The thickness of a film with (11-20) faces at which the electron affinity of MgZnO2 (R3m) reaches 3.620 eV, within 0.010 eV, is sought here by calculations with PBEsol in Quantum ESPRESSO 7.5. The settings considered here are restricted to 4.9, 6.5, 8.1 and 9.7 Å.

A first calculation at 9.7 Å gives 3.678 eV. Since the result at the outermost setting already exceeded the target, only settings on one side were left. The calculation was then repeated with 8.1 Å, which gave 3.616 eV. The result is therefore sufficiently close to the target of 3.620 eV, and no further runs were needed.